Locating a target change in volume per atom among point defects in crystals that contain sulfur

The question here is which of 11 point defects in crystals that contain sulfur has a change in volume per atom of -1.99 %, within 0.20 %. The change in volume per atom is calculated with r2SCAN+rVV10 in VASP 6.6.1, one candidate at a time.

The table below lists the distance to the site's neighbours of each candidate, taken from earlier calculations.

```
candidate  crystal structure                      defect  mean distance to neighbours (Å)
SnS2                  P6_3mc  Pt-doped, cell of 24 atoms                            2.406
Ge2SeS                Pmn2_1                      25% Cl                            2.812
NbW2SnS8               P-6m2  Te-doped, cell of 36 atoms                            2.791
Pt4Se7S                   Pm  In-doped, cell of 24 atoms                            2.688
Ge4TeSeS2                 Pm                      25% Ga                            2.508
GeSb2Te3S                R3m  Ga-doped, cell of 28 atoms                            2.766
HgPbS2                   R3m                      25% As                            2.664
Te4S5                     P1                      25% Sb                            2.480
ZrS2               CdI2 type  Mo-doped, cell of 27 atoms                            2.483
GeSnSeS                   Pm                    12.5% Bi                            2.804
TiSn2S6                 C2/m  Bi-doped, cell of 27 atoms                            2.687
```

In earlier results for point defects in crystals that contain sulfur, the distance to the site's neighbours and the change in volume per atom mostly rise together, those with a larger distance to the site's neighbours having a larger change in volume per atom. We follow this trend in choosing.

A first calculation for Bi-doped TiSn2S6 yields a change in volume per atom of 1.12 %.

Since the result is too high, we move to Te4S5 with 25% Sb, whose distance to the site's neighbours of 2.480 Å is smaller. Its result is -5.14 %.

Being below the target, this points to a larger distance to the site's neighbours, so we try HgPbS2 with 25% As at 2.664 Å. It yields 0.71 %.

The value lies above the target, so the next candidate should have a smaller distance to the site's neighbours. We choose Mo-doped ZrS2 (2.483 Å) and obtain -2.16 %.

The result agrees with -1.99 % within the tolerance, so this is the crystal that was sought.